The question for Si5GeC6 (P3m1) is at which strain along [11-20] under uniaxial stress its transverse strain reaches -0.480 %, within 0.100 %. We are answering it with CHGNet 0.3.0 calculations in the chgnet package. We can carry out the calculations at -3, -1.5, +1.5 and +3 %, and at no other settings.

First up is the run at -1.5 %, which gives 0.574 %. So far the result is too high. Since a crystal that is stretched in one direction usually shrinks across it, we moved to +3 % next, and that gave -1.044 %. Drawing a straight line through the last two results puts the target near +1.4 %. We ran the closest available setting, +1.5 %, and got -0.539 %. With that inside the tolerance, we can stop. The search used three runs altogether.